For FeAs (Pnma), we vary the biaxial strain in the (001) plane and calculate the maximum atomic spin moment with PBEsol in GPAW until it meets 0.908 μB, within 0.008 μB. Only the settings -1.6, -0.8, 0, +0.8 and +1.6 % are available for runs.

Starting at −0.8 %, the calculation gives 0.855 μB. To find the direction after a result below the target, we run at −1.6 % and obtain 0.819 μB. We turn back and run at 0 %, on the other side, which gives 0.893 μB. The direction is right, the step too small. A run further on, at +0.8 %, yields 0.934 μB. Both neighbouring settings, 0 % and +0.8 %, miss the tolerance, although their results lie on either side of the target of 0.908 μB. Of the two, 0 % is closer, with 0.893 μB. A linear estimate puts the target at about +0.29 %.